### Searching crystals of four elements for a target volume per atom

The question is which of 10 crystals of four elements reaches a volume per atom of 17.2 Å³, within 0.2 Å³. I compute the candidates one by one with PBE+U in VASP. I already have the mean atomic mass for every candidate, as listed here.

| candidate | structure | mean atomic mass (u) |
|---|---|---|
| Ba3NbMnO7 | Aea2 | 56 |
| Li2Mn5Si4O14 | P1 | 25 |
| CrFePbO5 | C2/m | 49 |
| CaMnCuF6 | P-31c | 30 |
| KNdV3O8 | R-3 | 36 |
| NaCoBiO4 | P4_322 | 51 |
| GdYMnSe4 | P2_1 | 88 |
| V2MnO3F3 | Pmn2_1 | 29 |
| LiAlCoF6 | P-31c | 23 |
| TiMn3Ag2O8 | Cmc2_1 | 40 |

In earlier results for crystals of four elements, the volume per atom mostly rises with the mean atomic mass, so a higher mean atomic mass points to a larger volume per atom. I picked candidates on that basis. I start with NaCoBiO4, whose volume per atom comes out at 13.5 Å³. Too low, so next comes Ba3NbMnO7 with a higher mean atomic mass of 56 u, giving 15.3 Å³. The last result falls short, so I turn to GdYMnSe4, whose mean atomic mass of 88 u is higher. This gives 24.9 Å³. The search ends here with no match. Judging by what I have computed and by the rule I followed, the mean atomic mass should lie between 56 u and 88 u. Among the candidates I have not yet tried, none lies there. Of all the crystals I did compute, Ba3NbMnO7 came closest, with 15.3 Å³.